The aim is to identify, among 13 crystals that contain aluminium, a crystal whose formation energy is -2.332 eV/atom within 0.100 eV/atom. Calculations with PBE+U in VASP are performed on one candidate at a time. The mean atomic mass of each candidate is already known and is listed in the following table.

```
candidate   structure  mean atomic mass (u)
Sr2AlCoO5        Ima2                 37.91
Gd6Al16Os7      Fm-3m                 93.34
Gd3AlP3          Cmce                 84.52
EuAlAu           Pnma                125.30
ScMn4AlO7    P6_3/mmc                 31.05
Sr3V2AlO9          Cm                 35.71
Mn4AlSiO8         P-1                 28.77
EuAl6InCu5       Imm2                 57.42
BaCr2Al2O7       Cmcm                 33.94
EuAl10Au2        Cmcm                 62.75
Mn2AlReO6          R3                 41.91
EuAl6Ni3         Pmmn                 48.99
Gd5Al2Ga       I4/mcm                113.74
```

Prior results for crystals that contain aluminium suggest that the formation energy is mostly higher where the mean atomic mass is higher, and the search makes use of this relation.

Starting with Sr2AlCoO5, the calculated formation energy amounts to -2.762 eV/atom. As the result is too low, EuAl6Ni3 is chosen next, its mean atomic mass of 48.99 u being higher. It produces -0.493 eV/atom. The last two results, taken along a straight line, suggest a mean atomic mass near 40.01 u. Among those not yet calculated, Mn2AlReO6 comes closest at 41.91 u. Its result is -2.267 eV/atom. The value lies within the tolerance of the target, and the crystal sought has been identified after three runs.